The aim is to find, among 12 crystals of space group I4/mmm that contain gallium, a crystal with a Debye temperature of 424.00 K within 20.00 K. Candidates are calculated one after another with PET-OMAD-S in UPET.

For every candidate, the mean atomic mass is known in advance and given below.

| candidate | mean atomic mass (u) |
|---|---|
| YSc2GaN4 | 38 |
| Sc2GaC2 | 37 |
| V2Ga | 57 |
| Sc3GaN4 | 33 |
| Ga3InN4 | 48 |
| Ga4Ag3 | 86 |
| NbGa3 | 76 |
| YGaIn2N4 | 56 |
| TiGa3 | 64 |
| TaGa3 | 98 |
| Sc2GaN3 | 34 |
| Sc4GaN5 | 32 |

Earlier results indicate that, for crystals of space group I4/mmm that contain gallium, the Debye temperature is mostly lower where the mean atomic mass is higher. The choice of candidates follows this pattern.

We start with YGaIn2N4, which gives 534.32 K. Since the value is too high, we turn to TiGa3, with a higher mean atomic mass of 64 u. The result is 414.48 K. The search is complete. The 414.48 K found for TiGa3 lies within the tolerance.